## Finding the pressure that gives GaIn3Se3S (P3m1) a set lattice parameter a

We calculate the lattice parameter a of GaIn3Se3S (P3m1) with LDA in CP2K at several values of the pressure until it equals 3.7790 Å within 0.0050 Å. The available settings are 0, 1, 2 and 4 GPa, and no others.

First, at 2 GPa, the result is 3.8213 Å. Because pressure usually shortens the lattice parameters, a value that is too high calls for 4 GPa. Result: 3.7769 Å. This matches 3.7790 Å within the tolerance. The search ends after two runs.